Calculations with SevenNet-l3i5 in SevenNet 0.13.0 are made, candidate by candidate, to find which of 11 crystals that contain indium reaches a maximum zone-centre phonon frequency without LO shift of 611.63 cm⁻¹ within 20.00 cm⁻¹. Values of bulk modulus from earlier calculations are available for all candidates. They are given below.

| candidate | bulk modulus (GPa) |
|---|---|
| In2SbAs (P3m1) | 42 |
| GaInBiAs (P3m1) | 37 |
| Li4In2SnPb (R-3m) | 30 |
| Na3Ga2In3N6 (P-6) | 64 |
| Al5InSb2As4 (Pmm2) | 57 |
| Sc5In2N7 (C2/m) | 187 |
| AlGaInP3 (Imm2) | 67 |
| YInN2 (R-3m) | 169 |
| ZnIn4CdO8 (F-43m) | 137 |
| In3As2P (I-4m2) | 50 |
| In3As2P (Imm2) | 50 |

Among crystals that contain indium, a higher bulk modulus has mostly gone with a higher maximum zone-centre phonon frequency without LO shift in earlier results. The choice of candidate is guided by this. The search starts with ZnIn4CdO8, which gives 591.21 cm⁻¹. A higher bulk modulus is sought because the last value is too low. The candidate YInN2 (169 GPa) is taken and gives 545.92 cm⁻¹. The result for YInN2 moved away from the target, against the rule of thumb, so the bulk modulus is not all that counts. The search is continued. With the result too low, Sc5In2N7 is calculated next, as its bulk modulus of 187 GPa is higher. The value obtained is 618.81 cm⁻¹. The target of 611.63 cm⁻¹ is met, so this is the crystal that was looked for.